The aim was to find the biaxial strain in the (001) plane at which Ca3PbF8 (Cmmm) attained a mean nearest-neighbour distance of 2.3538 Å within 0.0030 Å. Calculations were performed with PET-MAD-S 1.6 in UPET. Only the settings -3, -1.5, 0, +1.5 and +3 % were available for the calculations.

The first run, at 0 %, gave 2.3783 Å. The result was too high, so the next setting was taken on the side indicated by the relation that stretching a crystal usually moves its atoms apart. -1.5 % was then calculated, giving 2.3541 Å. This met the target of 2.3538 Å within the tolerance, completing the search after two runs.